SiGe2Pb (P3m1): matching a target in-plane stress by adjusting the biaxial strain in the (0001) plane

For SiGe2Pb (P3m1), we look for the biaxial strain in the (0001) plane at which the in-plane stress comes to -1.6 GPa within 0.2 GPa. All runs use PBE and are done in GPAW. Runs can be done at -1.6, -0.8, +0.8 and +1.6 %, but not at any setting in between or beyond.

At +1.6 %, the first result is 1.6 GPa. The value we have is too high, and we know that more stretching needs more tensile stress. That points us to -0.8 %. This run gives -0.8 GPa. From a straight line through the two latest results, the target should be reached at about -1.60 %. Running at -1.6 %, the nearest option, gives -1.7 GPa. That is close enough to the target of -1.6 GPa, so the search ends after three runs.